The task is to pick out, from 8 crystals of space group P4/mmm, a crystal whose formation energy is -0.785 eV/atom within 0.030 eV/atom. Candidates are run one after another with r2SCAN in the unnamed plane-wave code. Mean nearest-neighbour distance for each candidate, from earlier calculations:

\begin{tabular}{lr}
\hline
candidate & mean nearest-neighbour distance (Å) \\
\hline
Ga2CoNi & 2.4784 \\
ZnAl7 & 2.8094 \\
ZrHf2TiC2N2 & 2.1980 \\
Zr2TiAl & 3.0149 \\
ZrGeN2 & 2.2852 \\
GaAlAs2 & 2.6456 \\
NiAgIr2 & 2.6607 \\
Li5TiAs2N & 2.2046 \\
\hline
\end{tabular}

Within crystals of space group P4/mmm, earlier results suggest that a larger mean nearest-neighbour distance mostly means a higher formation energy. Candidates picked with that in mind.

Began with NiAgIr2 and got 0.452 eV/atom. That is above the target. Moved to a smaller mean nearest-neighbour distance with Li5TiAs2N, at 2.2046 Å. Result: -0.817 eV/atom. Going to a larger mean nearest-neighbour distance because the value is too low: ZrGeN2, mean nearest-neighbour distance 2.2852 Å, result -0.557 eV/atom. Stopping the search here. Judging by the results and the rule behind the search, the wanted mean nearest-neighbour distance should lie between 2.2046 Å and 2.2852 Å, and there is no untried candidate in that range. Closest so far is Li5TiAs2N at -0.817 eV/atom, against a target of -0.785 eV/atom.